# Matching a wanted minimum direct gap within crystals that contain oxygen

The task is to find, among 10 crystals that contain oxygen, a crystal with a minimum direct gap of 1.572 eV to within 0.100 eV. Each candidate is calculated in turn with v2-sregTM in VASP. The calculations start from structures that had already been relaxed with HSE06. Each candidate's mean atomic mass, already known, appears in the table below.

| candidate | mean atomic mass (u) |
|---|---|
| AlWO4 (C2/m) | 45.80 |
| HfSiO4 (F-43m) | 45.10 |
| ZrSiO4 (F-43m) | 30.55 |
| CaPb2O5 (C2/c) | 66.81 |
| BaMoO4 (I4_1/a) | 49.55 |
| SrW2O6 (C2/m) | 61.25 |
| Li3AlGa2O6 (Cm) | 23.60 |
| CaSn2O5 (C2/c) | 44.69 |
| SnO2 (rutile) | 50.24 |
| CaSi2O5 (C2/c) | 22.03 |

Among crystals that contain oxygen, a higher mean atomic mass has mostly gone with a smaller minimum direct gap in earlier results, which helped direct the search.

Starting with BaMoO4, the calculated minimum direct gap is 4.357 eV. To bring the result down, we choose a crystal with a higher mean atomic mass, CaPb2O5 at 66.81 u, which gives 0.639 eV. Following a linear estimate of about 62.48 u for the mean atomic mass, we choose SrW2O6, the closest remaining candidate at 61.25 u, and obtain 1.554 eV. That places it within the tolerance, and the search concludes after three runs.